Which of the crystals of space group P-43m that contain bismuth comes closest to a target lattice parameter a

To find a crystal among 8 crystals of space group P-43m that contain bismuth with a lattice parameter a of 6.6625 Å (within 0.0300 Å), I calculated candidates one at a time using PET-MAD-S 1.6 in UPET. Each candidate's mean atomic mass is already available and listed here.

<table>
<tr><th>candidate</th><th>mean atomic mass (u)</th></tr>
<tr><td>Ga4Bi3Sb</td><td>128</td></tr>
<tr><td>AlGa3Bi4</td><td>134</td></tr>
<tr><td>Ga4BiP3</td><td>73</td></tr>
<tr><td>Ga4BiSb3</td><td>107</td></tr>
<tr><td>Ga4BiAs3</td><td>89</td></tr>
<tr><td>AlBi3N4</td><td>89</td></tr>
<tr><td>Al3GaBi4</td><td>123</td></tr>
<tr><td>GaIn3Bi4</td><td>156</td></tr>
</table>

Earlier results for crystals of space group P-43m that contain bismuth show that those with a higher mean atomic mass mostly have a larger lattice parameter a, which helps guide the choice.

The first candidate is Ga4BiSb3, and its lattice parameter a comes out as 6.1945 Å.

Too low. Moving to a higher mean atomic mass, the next candidate is AlGa3Bi4 at 134 u, giving 6.3640 Å.

With the last result too low, GaIn3Bi4 follows (mean atomic mass 156 u, which is higher), and it gives 6.6526 Å.

Close enough: this is the crystal that was wanted.